Finding the share of Si replaced by Sn that gives TiSi3O8 (P3m1) its wanted lattice parameter a

Calculations with PBEsol in the unnamed code tell us at which share of Si replaced by Sn the lattice parameter a of TiSi3O8 (P3m1) equals 5.7602 Å within 0.0400 Å. The available runs use 0, 33.3, 66.7 and 100 %, and nothing lies in between.

The first run, at 66.7 %, gives 5.8753 Å.

This is too high, and a single run does not show which way to go. A second run at 33.3 % gives 5.6655 Å. Since 5.7602 Å falls between the results of the adjacent settings 33.3 % and 66.7 %, and both lie outside the tolerance, no setting succeeds. The nearest is 33.3 % with 5.6655 Å. A linear estimate puts the target at roughly 48 %.